## Searching crystals that contain barium for a target volume per atom

In this example we search 11 crystals that contain barium for a volume per atom of 26.91 Å³, allowing 1.00 Å³, and we calculate the volume per atom of one candidate at a time with r2SCAN in VASP.

As a guide, the following table gives the known mean atomic mass of each candidate.

\begin{tabular}{lrr}
\hline
candidate & structure & mean atomic mass (u) \\
\hline
BaCu2O2 & I4/mmm & 59.28 \\
BaSrHfSnO6 & P2/m & 61.81 \\
BaBiO3 & R-3 & 78.86 \\
Ba3Ca & Fm-3m & 113.02 \\
BaZrN2 & R-3m & 64.14 \\
BaAl4 & I4/mmm & 49.05 \\
Ba2HI2F & P-4m2 & 91.41 \\
Ba4Sb3 & I-43d & 130.66 \\
BaNbPO2 & P4/mmm & 58.64 \\
BaAgF3 & cubic perovskite & 60.44 \\
Ba2Sn3PbO9 & P4/mmm & 65.47 \\
\hline
\end{tabular}

For crystals that contain barium, earlier results suggest that the mean atomic mass and the volume per atom tend to rise together: a higher mean atomic mass mostly comes with a larger volume per atom. This helps us choose among the candidates.

The first candidate is Ba2Sn3PbO9, and the calculation gives a volume per atom of 13.96 Å³.

To raise the result, a candidate with a higher mean atomic mass is selected: Ba2HI2F (91.41 u), giving 29.12 Å³.

A straight line through the last two results puts the target at a mean atomic mass of about 87.63 u. Of the crystals left, BaBiO3 comes nearest, with 78.86 u, and it gives 16.62 Å³.

So the search comes to an end without finding the crystal. If the guiding rule holds, its mean atomic mass ought to lie between 78.86 u and 91.41 u, and the results gathered so far agree with that, but no candidate we have not yet tried has a mean atomic mass in this range. The closest value we obtained was 29.12 Å³, for Ba2HI2F.